The aim is the pressure at which Ga3As2P (P3m1) has a minimum direct gap of 0.54 eV, to within 0.01 eV. Calculations use PBE+SOC in GPAW. The calculations start from structures already relaxed with PBE. Only the settings 0, 2, 4 and 6 GPa are available for calculation, and no values in between can be run.

The search begins at 0 GPa, with a result of 0.43 eV.

Since the first run already used an end setting and fell short, the remaining candidates all lie on one side of it. Of these, 2 GPa was tried next and gave 0.54 eV.

Since the result is within the tolerance, the search ends.